The task is to find, among 9 crystals of space group P4/mbm, a crystal with a density of states near the Fermi level of 0.176 states/eV per atom, give or take 0.020 states/eV per atom. We compute the candidates one by one with PBEsol in VASP.

The table lists the mean nearest-neighbour distance of each candidate from earlier calculations.

<table>
<tr><th>candidate</th><th>mean nearest-neighbour distance (Å)</th></tr>
<tr><td>Mo3B2</td><td>2.1891</td></tr>
<tr><td>Ca2Au2Pb</td><td>2.9333</td></tr>
<tr><td>La2CdRh2</td><td>2.8811</td></tr>
<tr><td>Y2Pd2Pb</td><td>2.8461</td></tr>
<tr><td>Zr3Ga2</td><td>2.6890</td></tr>
<tr><td>Nb3Ga2</td><td>2.5564</td></tr>
<tr><td>Ta3B2</td><td>2.2326</td></tr>
<tr><td>RbAsTe2</td><td>2.9820</td></tr>
<tr><td>ScB2C2</td><td>1.7065</td></tr>
</table>

We use a trend from earlier results for crystals of space group P4/mbm: where the mean nearest-neighbour distance is larger, the density of states near the Fermi level is mostly higher.

The first candidate is Mo3B2. Its density of states near the Fermi level comes out as 0.487 states/eV per atom. Since the result is too high, the next candidate has a smaller mean nearest-neighbour distance: ScB2C2, at 1.7065 Å, giving 0.172 states/eV per atom. The result meets the target of 0.176 states/eV per atom, so this is our crystal.